At which strain along [11-20] under uniaxial stress does the volume per atom of K4CdP2 (R-3m) come to 35.78 Å³, to within 0.03 Å³? This is answered here by r2SCAN calculations using the unnamed code. The available settings are restricted to -1.6, -0.8, 0, +0.8 and +1.6 %.

The search is begun at 0 %, where 36.09 Å³ is found. Because stretching a crystal usually gives it more volume, a value that is too high indicates on which side the search should continue. Accordingly, -1.6 % is tried next, and 35.78 Å³ is obtained. With this result inside the tolerance, the search is complete after two runs.